### Selection of a crystal with a target effective electron mass from crystals that contain selenium

The target is an effective electron mass of 0.172 mₑ, within 0.010 mₑ, among 11 crystals that contain selenium. The effective electron mass is obtained for one candidate at a time from TASK calculations in GPAW. Prior to these calculations, all structures were relaxed with r2SCAN.

The table below gives, for each candidate, the minimum direct gap from earlier calculations.

| candidate | structure | minimum direct gap (eV) |
|---|---|---|
| TlBiSe2 | R-3m | 1.048 |
| CsYHgSe3 | Cmcm | 2.564 |
| GaAgSiSe4 | I-4 | 3.095 |
| CdHg2Se2S | Imm2 | 0.654 |
| GaAuSiSe4 | I-4 | 2.174 |
| ZnPbSe2 | Pmn2_1 | 2.705 |
| ScAgSe2 | I-42d | 2.728 |
| Zn2TeSe | P3m1 | 1.837 |
| AgBSe2 | I-42d | 2.771 |
| MgCdSeS | Pmm2 | 3.292 |
| Be4Te3Se | P-4m2 | 3.065 |

For crystals that contain selenium, earlier results indicate that the effective electron mass is mostly larger where the minimum direct gap is larger. The choice of the next candidate follows this. The first crystal calculated is AgBSe2, with the result 0.238 mₑ. The result lies above the target. Moving to a smaller minimum direct gap, the next candidate is ZnPbSe2, at 2.705 eV, and it gives 0.529 mₑ. The value obtained for ZnPbSe2 departs from the target rather than approaching it. This shows that the minimum direct gap is not the only relevant factor, and further candidates are considered. As the value exceeds the target, the next candidate is chosen with a smaller minimum direct gap. This is Zn2TeSe (1.837 eV), which yields 0.180 mₑ. This identifies the crystal sought, after three runs.